The task is to find the share of Ti replaced by Hf at which TiO2 (P4_2/mnm) has a lattice parameter c of 2.9736 Å, within 0.0100 Å. I use PBE calculations in VASP 6.6.1 for it. Keep in mind that the setup allows 0, 25, 50, 75 and 100 % and nothing else.

I start at 50 % and get 3.0975 Å. That is too high, and one run does not tell me which way to go, so I make a second run at 100 %. It gives 3.2244 Å.

A straight line through the last two results points to about 1 %. I run 0 %, the closest setting available, and it gives 2.9676 Å. This lies within the tolerance, so I stop the search.